We searched 13 crystals of space group R3m that contain phosphorus for one with a band gap of 0.4 eV, to within 0.1 eV. Candidates were calculated one after the other with LDA in SIESTA. All structures were taken from an earlier relaxation with PBEsol.

The following table gives the known mean atomic mass of each candidate.

| candidate | mean atomic mass (u) |
|---|---|
| In2AsP | 84 |
| Al3In2AsP4 | 51 |
| Al3Ga4P7 | 41 |
| In5Sb3P2 | 100 |
| AlInAsP | 62 |
| Al3GaAs3P | 51 |
| Al2AsP | 40 |
| ZnGeAsP | 61 |
| GaIn3P4 | 67 |
| In5As3P2 | 86 |
| Al2GaInP4 | 45 |
| GaSb3As3P | 86 |
| Ga2AsP | 61 |

The choice is guided by earlier results for crystals of space group R3m that contain phosphorus: those with a higher mean atomic mass mostly have a smaller band gap.

For the first candidate, Al2GaInP4, the calculation yields a band gap of 1.1 eV. This is above the target, so we turned to GaIn3P4, whose mean atomic mass of 67 u is higher. Its result is 0.5 eV. That matches the target of 0.4 eV, so this is the crystal sought, found after two runs.